# Finding the pressure that gives Au (fcc) the wanted bulk modulus

We're searching for the pressure that gives Au (fcc) a bulk modulus of 190 GPa, plus or minus 3 GPa, by running PBEsol in VASP 6.6.1 at several settings. We can only run the calculation at a fixed set of settings, namely 0, 3, 6 and 12 GPa.

At 0 GPa, the first calculation comes out at 175 GPa. So the opening run was at the edge of the range, and it gave too low a value. There is no room to go further out, which means every remaining candidate is on one side. We take 6 GPa next and get 209 GPa. A linear estimate from the last two points puts the target near 2.6 GPa. So we go to 3 GPa, the closest available setting, and get 192 GPa. This result is within the tolerance, which ends the search.